The task is to find, among 11 crystals of four elements, a crystal with a maximum zone-centre phonon frequency without LO shift of 345.12 cm⁻¹, to within 10.00 cm⁻¹. Each candidate is calculated separately with PET-OMat-S in UPET. Earlier calculations provide a useful starting point. The table lists the volume per atom of every candidate.

| candidate | structure | volume per atom (Å³) |
|---|---|---|
| Na6InAuS4 | R-3 | 25.69 |
| PtSnPb4C4 | P3m1 | 20.20 |
| Sc4AlIn2N7 | R3m | 11.52 |
| Sn2Pb6Te5Se3 | Amm2 | 32.86 |
| Ti4NbCrN6 | P-3m1 | 9.70 |
| Ta2WMoSi8 | Cmm2 | 14.19 |
| TiCuPtW | P4mm | 14.93 |
| MgZn5Se2S4 | P3m1 | 21.80 |
| NiPdPtSi6 | Imm2 | 15.36 |
| TiMnAlPt | F-43m | 13.71 |
| Mg3Zn2Se2S3 | Cm | 23.32 |

A trend from earlier results guides the choice. Among crystals of four elements, those whose volume per atom is larger mostly have a maximum zone-centre phonon frequency without LO shift that is lower.

We begin with Ti4NbCrN6. Its maximum zone-centre phonon frequency without LO shift comes out as 567.48 cm⁻¹. The value is above the target. We therefore choose PtSnPb4C4, which has a larger volume per atom of 20.20 Å³, and obtain 527.49 cm⁻¹. We are above the target, so the next crystal should have a larger volume per atom. Sn2Pb6Te5Se3 fits, with 32.86 Å³, and gives 125.06 cm⁻¹. From the last two points, a straight line gives a volume per atom of about 25.94 Å³ for the target. We pick Na6InAuS4, whose volume per atom of 25.69 Å³ is nearest, and obtain 306.23 cm⁻¹. The last two results define a straight line. It reaches the target at a volume per atom of roughly 24.15 Å³, so we take Mg3Zn2Se2S3, with 23.32 Å³. The result is 345.19 cm⁻¹. This is within the tolerance of the target, so this crystal is the one we were looking for.